On locating a prescribed effective hole mass among sheets that contain selenium

The following question is considered: which of 11 sheets that contain selenium has an effective hole mass of 0.335 mₑ, within 0.040 mₑ? The effective hole mass is obtained with PBE+D3(BJ) in GPAW, one candidate after another. From earlier calculations, the band gap is known for each of the candidates. The table below gives these values.

```
candidate           form  band gap (eV)
ZrHf3Se3S5  single layer            0.6
W3SeS5      single layer            1.9
WMo2Se4S2       2 layers            1.2
W2MoSe2S4   single layer            1.7
MoSe2       single layer            1.5
SnSe2           4 layers            0.6
W2Se3S      single layer            1.7
ZrHf3Se7S       2 layers            0.4
Sn5Se7S3        2 layers            0.8
Zr2Se3S3    single layer            0.5
Sn4Se5S3        2 layers            0.7
```

For sheets that contain selenium, a larger band gap has mostly been found to go with a larger effective hole mass in earlier results, and the choice of the next candidate is guided accordingly. The search begins with WMo2Se4S2, and its effective hole mass is found to be 1.177 mₑ. The value is too high. The next candidate is therefore ZrHf3Se7S, whose band gap is smaller, at 0.4 eV, and for which 0.185 mₑ is obtained. If the last two results are joined by a straight line, the target corresponds to a band gap of about 0.5 eV. Among the remaining crystals, Zr2Se3S3, at 0.5 eV, lies nearest. It yields 0.241 mₑ. A linear estimate from the last two results puts the target at a band gap of about 0.7 eV. The closest remaining candidate is Sn4Se5S3 (0.7 eV), for which 0.319 mₑ is obtained. With this, the crystal that was sought has been found.